At which strain along the line at right angles to a shortest lattice vector under uniaxial stress does the minimum direct gap of SnO2 (single layer) reach 3.35 eV, within 0.01 eV? PBEsol calculations in GPAW answer this. Calculations are available only at -1, 0, +1 and +2 %.

Starting at 0 %, the run gives 3.43 eV. Since the result exceeds the target and a single run cannot show the direction, +2 % is tried next. The result is 3.29 eV. A linear estimate through the last two points gives about +1.1 %, so the next run is at +1 %. It yields 3.36 eV. This value is close enough to 3.35 eV, so no further runs are needed. Total: three runs.

Below is a list of all runs, in the order in which they were made.

| strain (%) | minimum direct gap (eV) |
|---|---|
| 0 | 3.43 |
| 2 | 3.29 |
| 1 | 3.36 |